### Finding the pressure that gives SrAl2Si2 (P-3m1) a wanted lattice parameter a

Here we search for the pressure that gives SrAl2Si2 (P-3m1) a lattice parameter a of 4.154 Å, within 0.003 Å, using TPSS in VASP. Keep in mind that runs can be done at 0, 1, 2 and 3 GPa and nowhere in between.

The search begins at 0 GPa, which gives 4.192 Å. The current value is too high. Since pressure usually shortens the lattice parameters, we choose 1 GPa, and the result is 4.172 Å.

Draw a straight line through the last two results: it hits the target near 1.9 GPa. The nearest setting we can use is 2 GPa, and it gives 4.154 Å. The result is within the tolerance, so no more runs are needed. The search took three runs.